The question for MgTe (rock salt) is which strain along [111] under uniaxial stress gives a uniaxial stress of -1.7 GPa within 0.2 GPa. Runs with PBE+D3(BJ) in VASP settle it. Calculations can be done at -2, -1, +1 and +2 % only, which sets the resolution of the answer.

A first run at -1 % yields -0.8 GPa. So far the result is too high. It is known that more stretching needs more tensile stress. This points to -2 % as the next setting, which yields -1.6 GPa. That meets the target of -1.7 GPa within the tolerance. The search ends after two runs.